We sought the biaxial strain in its plane at which the minimum direct gap of GaSe (single layer) reaches 3.361 eV, within 0.050 eV, using HSE06@PBE calculations in GPAW. The atomic positions and cell parameters used were those obtained from a previous PBEsol relaxation. Runs are available at -2, -1, 0, +1 and +2 % and at no other settings.

We began at +2 %, which yields 2.609 eV. An undershoot at the very first run, which used the outermost setting, leaves a single direction open. Moving one step in that direction, to 0 %, gives 3.118 eV. The last two values, joined by a straight line, point to about -1.0 %. Since -1 % is the closest available setting, it was used next and gives 3.385 eV. This meets the target within the tolerance, and the search is therefore complete.